Matching a target transverse speed of sound within crystals of three elements

Question: which of the 10 crystals of three elements reaches a transverse speed of sound of 4.15 km/s, within 0.09 km/s? It is answered by calculating one candidate at a time with PBEsol in VASP. The volume per atom of each candidate is known from earlier calculations:

```
candidate  structure  volume per atom (Å³)
ZrCo2Si2      I4/mmm                 13.15
ZnCoTe2        P-3m1                 19.57
Be5CdTe6        P31m                 23.78
Fe3NiN         Pm-3m                 10.23
Sr4TeO3        Pm-3m                 23.22
Fe6CoPt       P4/mmm                 11.78
TiAlRu          I4mm                 14.44
Si4SnC5        I-4m2                 11.37
BeAuSb        P6_3mc                 19.60
Al4SbAs3         R3m                 24.45
```

Among crystals of three elements, a larger volume per atom has mostly gone with a lower transverse speed of sound in earlier results, so the search uses this as a guide.

Starting with Be5CdTe6, the result is 2.48 km/s. To bring the value up, TiAlRu is taken next, since its volume per atom is smaller (14.44 Å³). The result is 3.44 km/s. Below the target: a smaller volume per atom is needed, and Si4SnC5, at 11.37 Å³, gives 6.03 km/s. By a linear estimate from the last two results, the target lies at a volume per atom near 13.60 Å³. Closest among the rest is ZrCo2Si2, at 13.15 Å³, which gives 4.19 km/s. The search therefore ends here, after four runs, with the crystal that reaches 4.15 km/s.